This section determines the biaxial strain in the (001) plane that gives Ti8CN3 (C222) a mean nearest-neighbour distance of 2.0777 Å, within 0.0020 Å, from PBEsol calculations in VASP 6.6.1. The available settings are limited to 0, +1.2, +2.4 and +3.6 %.

Our starting point is 0 %, with a result of 2.0437 Å.

We know that stretching a crystal usually moves its atoms apart. As the present value is too low, the search continues with +2.4 % and obtains 2.0678 Å.

From a straight line through the two most recent runs, the target lies at roughly +3.4 %. At +3.6 %, the closest available setting, we find 2.0786 Å.

This lies within the tolerance of the target, and the search ends here.